## Finding the biaxial strain in the (001) plane at which ZrO2 (P4_2/nmc) reaches a set band gap

Which biaxial strain in the (001) plane brings the band gap of ZrO2 (P4_2/nmc) to 3.229 eV, within 0.030 eV? Calculations with optB88-vdW, done in SIESTA, settle this. Calculations can be done at 0, +1.2, +2.4 and +3.6 % and at no other setting.

The search starts at 0 %. The result is 3.918 eV. The value from the first run is too high. That run used an extreme setting, so only one direction is left. We take +2.4 % next. The result is 3.449 eV. Drawing a straight line through the last two results points to about +3.5 %. The next run is at +3.6 %, the nearest possible. It gives 3.221 eV. The target 3.229 eV is met within the tolerance. The search ends here.